Finding the strain along [1-100] under uniaxial stress that gives HfTeSe (P3m1) the wanted density

Here we search for the strain along [1-100] under uniaxial stress that gives HfTeSe (P3m1) a density of 8.173 g/cm³, within 0.010 g/cm³. Each run is a calculation with PBE+D3(BJ) in VASP. We can only run the calculations at the following settings: -3, -1.5, 0, +1.5 and +3 %. Values in between are not available.

At -1.5 %, the first calculation gives 8.132 g/cm³. The current result is too low. We can use what we know, namely that stretching a crystal usually lowers its density, to pick -3 % as the next setting. It gives 8.205 g/cm³. No setting hits the target of 8.173 g/cm³. It falls between the results for -3 % and -1.5 %, which sit next to each other, yet both miss by more than the tolerance. The nearest result comes from -3 %: 8.205 g/cm³. Drawing a straight line between the two gives an estimate of about -2.3 %.